# Finding the biaxial strain in the (001) plane that gives Si2GeN4 (P2_1/m) a target volume per atom

The goal is the biaxial strain in the (001) plane that brings the volume per atom of Si2GeN4 (P2_1/m) to 11.398 Å³, within 0.030 Å³. We calculate with GFN1-xTB in tblite. The data set contains runs at -3.6, -2.4, -1.2 and 0 % only.

We start at -3.6 % and obtain 11.329 Å³.

The current value is too low, and stretching a crystal usually gives it more volume. The search therefore continues with -2.4 %, where it finds 11.497 Å³. No setting meets the target. The results at -3.6 % and -2.4 %, two neighbouring settings, bracket 11.398 Å³, but neither lies within the tolerance. The closest is -3.6 %, with 11.329 Å³, and a straight line between the two results reaches the target at about -3.1 %.